Which biaxial strain in the (001) plane brings the minimum direct gap of TiO2 (I4_1/amd) to 3.854 eV, within 0.020 eV? The answer is sought with G0W0@PBEsol in VASP. Before these calculations, the crystal structures had been relaxed with PBEsol. Calculations are available only at the following settings: -3, -1.5, 0, +1.5 and +3 %.

We start at 0 % and obtain 4.053 eV. The value is above the target, but the direction is not yet known, so we try -1.5 %. This gives 4.194 eV.

The linear estimate from the last two runs is about +2.1 %. We take +1.5 %, the nearest setting available, and obtain 3.952 eV. From the last two runs, a linear estimate gives about +2.7 %. The closest available setting, +3 %, yields 3.861 eV. With this value inside the tolerance, no further runs are needed.